I looked for one of 12 crystals of space group Fm-3m that contain oxygen with an electronic permittivity of 3.861 within 0.040, calculating the candidates one by one with r2SCAN+D3(BJ)-ATM in the unnamed code. From earlier calculations, the minimum direct gap of each candidate is as follows:

| candidate | minimum direct gap (eV) |
|---|---|
| Ba2TaAlO6 | 4.1 |
| Sr2ScNbO6 | 3.3 |
| Sr2NbAlO6 | 3.5 |
| Sr2LaNbO6 | 3.6 |
| K2TaNbO6 | 2.3 |
| Sr2HfSnO6 | 4.9 |
| Sr2HfGeO6 | 5.4 |
| Sr2NbInO6 | 4.2 |
| Sr2HfSiO6 | 4.9 |
| Sr2NbGaO6 | 3.8 |
| Ba2HfTiO6 | 2.9 |
| Sr2TaAlO6 | 4.2 |

For crystals of space group Fm-3m that contain oxygen, previous results suggest that where the minimum direct gap is larger, the electronic permittivity is mostly lower. I let that guide the search.

1. Sr2NbInO6 was calculated first and gave an electronic permittivity of 4.237.
2. With the result too high, I turned to Sr2HfSnO6, which has a larger minimum direct gap (4.9 eV), and obtained 3.886.

So this is the crystal in question, and the search ended after two runs.